To pin down the share of Br replaced by Cl at which CrBr3 (single layer) had a mean nearest-neighbour distance of 2.3273 Å, within 0.0080 Å, a series of PBEsol runs was made in Quantum ESPRESSO 7.5. Only a fixed set of settings was available for the simulations: 0, 33.3, 50, 83.3 and 100 %.

A first calculation at 83.3 % yielded 2.3427 Å.
Too high, and with only one point the direction was unknown. A second run at 33.3 % gave 2.4035 Å.
A straight line through the last two runs reached the target at about 96 %. The nearest available setting was 100 %, which gave 2.3237 Å.
That settled it. The result lay within the tolerance, and three runs had been enough.